### Screening sheets that contain selenium by interlayer binding energy

The aim is to find, among 14 sheets that contain selenium, one with an interlayer binding energy of 0.3286 J/m² to within 0.0100 J/m². Each candidate was calculated in turn with PET-OMat-S+D3(BJ) in UPET 0.3.1. Previous calculations provide the layer spacing for every candidate, listed below.

```
candidate                              form  layer spacing (Å)
Sb2Se3     turned 180°, Se over a deeper Se              9.563
WSeS             parallel, Se over a hollow              6.277
Sc2CdSe4      parallel, Se over a deeper Se             13.060
SnSeS               turned 180°, Se over Se              5.978
HfSe2                  parallel, Se over Hf              6.283
GaSe          turned 180°, Se over a hollow              7.891
InSbTeSe2           turned 180°, Te over Se             10.362
PtSe2                  parallel, Se over Se              6.054
WTeSe            parallel, Te over a hollow              6.649
Bi2Se2S                parallel, Se over Se             10.391
Al2TeSe       turned 180°, Se over a hollow              8.236
GaInSeS          parallel, Se over a hollow              8.006
HfSeS                   parallel, Se over S              6.540
BiAsTeSe2           turned 180°, Te over Se             10.496
```

Earlier results for sheets that contain selenium suggest that the interlayer binding energy is mostly lower where the layer spacing is larger, and the search uses this as a guide. The first candidate is Al2TeSe, with an interlayer binding energy of 0.2754 J/m². That is too low, so next is a crystal with a smaller layer spacing: HfSeS, at 6.540 Å. It gives 0.2463 J/m². The rule of thumb fails for HfSeS, whose result moved away from the target. Clearly the layer spacing is not the whole story, and the search continues. Since the value falls short, we chose SnSeS, with a smaller layer spacing of 5.978 Å, and obtained 0.3245 J/m². This meets the target of 0.3286 J/m², so it is the crystal in question.